### Selecting from crystals that contain hafnium by volume per atom

Which of 12 crystals that contain hafnium has a volume per atom of 10.30 Å³, within 0.30 Å³? We calculate the volume per atom for one candidate at a time, with LAK in VASP. For all candidates the mean atomic mass is known in advance. Here it is:

```
candidate     structure  mean atomic mass (u)
LaHfNO2            Pmma                  72.7
HfTa2SiC4          P3m1                  77.1
ZrHf2TiO8          Pmmm                  52.0
HfSiC2             P3m1                  57.6
HfN         zinc blende                  96.2
Zr2HfN3           P-3m1                  67.2
HfSiO4             Cmmm                  45.1
ZrHfPb2O6          Pmm2                  78.0
HfAlAu     half-Heusler                 134.1
HfAl3            I4/mmm                  64.9
HfSi2SnO8          Immm                  40.1
HfTiCN           P4/mmm                  63.1
```

We draw on earlier results for crystals that contain hafnium. In these, a higher mean atomic mass mostly means a larger volume per atom. That steers the choice.

Candidate one is HfTa2SiC4. The calculation gives 13.79 Å³. This is too high. So we pick a crystal with a lower mean atomic mass: HfSiO4, with 45.1 u. It gives 10.20 Å³. That matches the target of 10.30 Å³, and we stop here after two runs.